Ionisation energy across films that contain oxygen: searching for a target value

To find which of 14 films that contain oxygen has an ionisation energy of 8.9 eV within 0.2 eV, I calculated the ionisation energy for one candidate at a time with HISS in the unnamed plane-wave code. Before these calculations, the structures had been relaxed with a different method, HSE06.

From earlier calculations we already know the band gap of each candidate:

| candidate | crystal structure | film | band gap (eV) |
|---|---|---|---|
| In2O3(11-20) | R-3c | 11.0 Å | 2.9 |
| TiO2(110) | Pbcn | 3.5 Å | 5.7 |
| BaMoO4(001) | I4_1/a | 6.3 Å | 6.4 |
| GeO2(101) | P4_12_12 | 4.1 Å | 6.5 |
| CaMoO4(101) | I4_1/a | 4.7 Å | 6.8 |
| La2MgHfO6(11-20) | R-3 | 8.6 Å | 5.6 |
| TiZnO3(10-11) | R-3 | 16.7 Å | 5.4 |
| Li2O(311) | antifluorite | 13.8 Å | 4.6 |
| Y2ZnNiO6(11-20) | R-3 | 5.4 Å | 2.6 |
| ZnSiO3(11-20) | R-3 | 4.8 Å | 5.6 |
| CaO2(010) | C2/c | 5.3 Å | 3.4 |
| Ba2CuP2O8(001) | C2/m | 6.6 Å | 4.7 |
| MgNiO3(0001) | R-3 | 13.5 Å | 3.4 |
| SrCa4O5(010) | C2/m | 5.1 Å | 3.1 |

Looking at earlier results for films that contain oxygen, the ones with a larger band gap mostly show a higher ionisation energy, so the band gap serves as a guide in the choice.

Starting with SrCa4O5(010), the result is 4.4 eV. Too low. A larger band gap should help, so CaMoO4(101) is next, with a band gap of 6.8 eV, and it gives 9.0 eV. So this crystal is the one, found after two runs.